### Setting the mean nearest-neighbour distance of MgNiO3 (R-3) through the choice of thickness of a film with (0001) faces

Find the thickness of a film with (0001) faces for which the mean nearest-neighbour distance of MgNiO3 (R-3) is 1.8750 Å, to within 0.0001 Å. The mean nearest-neighbour distance comes from r2SCAN+rVV10 calculations in the unnamed plane-wave code. The available settings are 4.5, 9, 13.5 and 18 Å. There are no runs at any other setting.

At 18 Å, the result is 1.8767 Å. Too high at an extreme setting means the search can only move one way. The next run uses 9 Å and returns 1.8750 Å. That meets the target of 1.8750 Å within the tolerance, which ends the search.